### Reaching a target maximum zone-centre phonon frequency without LO shift in SiGe (P3m1) by adjusting the pressure

The question here is at which pressure the maximum zone-centre phonon frequency without LO shift of SiGe (P3m1) reaches 503.93 cm⁻¹, within 1.00 cm⁻¹. We answer it with Tersoff calculations in LAMMPS. The available settings are limited to 0, 1, 2 and 3 GPa.

The first run, at 3 GPa, gives 527.83 cm⁻¹.

The first run already used a setting at one end of the range, and its result came out too high. That leaves only the settings on one side, so the next run uses 2 GPa, which gives 520.16 cm⁻¹.

Drawing a straight line through the last two results, we expect the target near -0.1 GPa. We take the closest available setting, 0 GPa, and get 503.93 cm⁻¹.

The result is close enough to the target, so we are done after three runs.

Here is a summary of all the runs above, kept in the order in which they were carried out.

| pressure (GPa) | max. phonon at Γ, no LO shift (cm⁻¹) |
|---|---|
| 3 | 527.83 |
| 2 | 520.16 |
| 0 | 503.93 |